The task is to find the pressure at which the longitudinal speed of sound of NaI (rock salt) reaches 3.12 km/s, within 0.02 km/s. PBEsol calculations in VASP provide the answer. We can run calculations only at 0, 0.5, 1, 1.5 and 2 GPa.

We start at 0 GPa and obtain 2.81 km/s. The first run takes the outermost setting and undershoots the target. With settings available on one side only, 1 GPa comes next and produces 3.03 km/s. A linear estimate from the last two results points to roughly 1.41 GPa, so the next run goes to 1.5 GPa, the closest available setting, and returns 3.12 km/s. That meets the target of 3.12 km/s within the tolerance, and the search stops.